## Tuning the density of ZrNbSiGe (Pmmm) through the biaxial strain in the (100) plane

To find the biaxial strain in the (100) plane at which ZrNbSiGe (Pmmm) attains a density of 6.90 g/cm³, within 0.01 g/cm³, we performed a series of PBEsol calculations with GPAW 26.7.0. Since runs are possible only at -1, -0.5, 0, +0.5 and +1 %, the answer is restricted to these values.

An initial calculation at +0.5 % yields 6.93 g/cm³.

It is known that stretching a crystal usually lowers its density. As the current result was too high, this pointed to +1 % as the next setting, and the run there gave 6.90 g/cm³.

This value lies within the tolerance, so the search was complete after two runs.